Our task is to find, among 9 crystals of space group R-3m, a crystal with a mean nearest-neighbour distance of 2.334 Å, within 0.040 Å. Each candidate is calculated in turn with LDA, using SIESTA. The table below lists the mean atomic mass of every candidate, which is known in advance.

| candidate | mean atomic mass (u) |
|---|---|
| GaAuS2 | 82.70 |
| CoNiO2 | 37.41 |
| In2CN | 63.91 |
| TlBiTe2 | 167.14 |
| FeAu | 126.41 |
| RbBiS2 | 89.64 |
| GaSbN2 | 54.87 |
| CaP2C | 28.51 |
| YAlN2 | 35.98 |

Since earlier results for crystals of space group R-3m mostly pair a higher mean atomic mass with a larger mean nearest-neighbour distance, we can use the mean atomic mass to steer the search among these candidates. Our first choice is RbBiS2, for which we obtain 2.942 Å. This is too high, so a crystal with a lower mean atomic mass is chosen next: CaP2C, with a mean atomic mass of 28.51 u. It gives 1.959 Å. A linear estimate from the last two results places the target near a mean atomic mass of 51.83 u. Among those left, GaSbN2 comes closest with 54.87 u, and the calculation gives 2.239 Å. By a linear estimate from the last two results, the target should lie at a mean atomic mass of about 63.81 u. The candidate left that comes nearest is In2CN, with 63.91 u, and its result is 2.345 Å. With this result inside the tolerance, we have found the crystal we were looking for.